# Search over strain along [0001] under uniaxial stress for a chosen transverse strain of Cr3Mo3Si2 (R32)

For Cr3Mo3Si2 (R32) we search for the strain along [0001] under uniaxial stress that gives a transverse strain of −0.439 % within 0.080 %. Each run is an r2SCAN calculation in VASP. Calculations can be done at -3, -1.5, +1.5 and +3 %, and at no other setting.

A first calculation at −3 % yields 0.893 %. The value so far is too high. Since a crystal that is stretched in one direction usually shrinks across it, the next setting to try is +1.5 %, which gives −0.413 %. The result lies within the tolerance, and we stop the search at this point.